This search looks for the uniaxial strain along z that brings the pressure of ZnCu (CsCl type) to 2.9 GPa within 0.3 GPa. All runs use PBEsol in the unnamed code. The available settings were limited to -3, -2.5, -2, -1.5, -1, -0.5, +0.5, +1, +1.5, +2, +2.5 and +3 %.

The first run, at +0.5 %, gives −0.7 GPa.
The value so far is too low. Since stretching a crystal lowers the pressure in it, the next setting is −1 %, which gives 1.4 GPa.
According to a straight line through the two latest runs, the target should be met near −2.07 %. The nearest setting, −2 %, gives 2.9 GPa.
Here the target of 2.9 GPa is met within the tolerance, after three runs in total.

For reference, each run described above appears in the following table, in order of execution.

```
strain (%)  pressure (GPa)
0.5                   −0.7
−1                     1.4
−2                     2.9
```